**Which of the crystals of two elements has the wanted band gap**

The question was which of 14 crystals of two elements had a band gap of 0.846 eV, within 0.200 eV. We calculated the band gap one candidate at a time, with HSEsol in VASP. We did not relax the structures here. That had been done earlier with rVV10.

The mean atomic mass did not need calculating. It was known for all candidates, as follows.

```
candidate  structure  mean atomic mass (u)
VSe2       CdI2 type                  69.6
MnI2            C2/m                 102.9
MgCl2           R-3m                  31.7
CoCl2           C2/m                  43.3
SnO           Pmn2_1                  67.4
Sn2S3           Pnma                  66.7
WTe2            Pa-3                 146.3
SnO           P4/nmm                  67.4
MnBr2           R-3m                  71.6
WTe2        P6_3/mmc                 146.3
GeS             Pnma                  52.3
PbS        rock salt                 119.6
SnS             Pnma                  75.4
WTe2       CdI2 type                 146.3
```

Earlier results for crystals of two elements showed a pattern. Those with a higher mean atomic mass mostly had a smaller band gap. This guided the choice.

1. The search began with Sn2S3, which gave 1.074 eV.
2. That was too high. So a crystal with a higher mean atomic mass came next: MnBr2, with 71.6 u. It gave 4.372 eV.
3. The value for MnBr2 went the wrong way. Mean atomic mass did not explain everything. We kept searching. Since the result is too high, I moved to WTe2 (Pa-3), whose mean atomic mass is higher at 146.3 u, and this gives 0.000 eV.
4. From the last two results, a straight line pointed to a mean atomic mass near 131.8 u. We took PbS, whose mean atomic mass was 119.6 u. It gave 0.965 eV.

That was within the tolerance, so this crystal was the one sought. No more crystals were tried.